# Search over strain along the line at right angles to a shortest lattice vector under uniaxial stress for a target band gap of GeSb2Se4 (single layer)

Target: band gap of GeSb2Se4 (single layer) equal to 0.21 eV (tolerance 0.01 eV). Varied: strain along the line at right angles to a shortest lattice vector under uniaxial stress. Method: r2SCAN, VASP. Structure relaxation was carried out with rev-vdW-DF2 prior to the calculations reported here. Runs exist for -2, -1, 0 and +1 % only. Other settings are not covered.

Starting value: 0.28 eV at 0 %. Above target, direction unknown. Next run at +1 %: 0.21 eV. With 0.21 eV at +1 %, the target of 0.21 eV is met after two runs.